At what pressure does the minimum direct gap of ZnTe (P6_3mc) reach 1.43 eV, within 0.02 eV? Calculations with PBEsol in ABINIT 10.8.3 are used to answer this. Only the settings 0, 1, 2 and 4 GPa may be used for the runs.

Starting at 0 GPa, one obtains 1.26 eV.

The search began at the end of the range. That first value was too low. So the remaining settings all lie on one side. Next comes 2 GPa, which gives 1.43 eV. The result meets the target within the tolerance, and the search stops here, after two runs.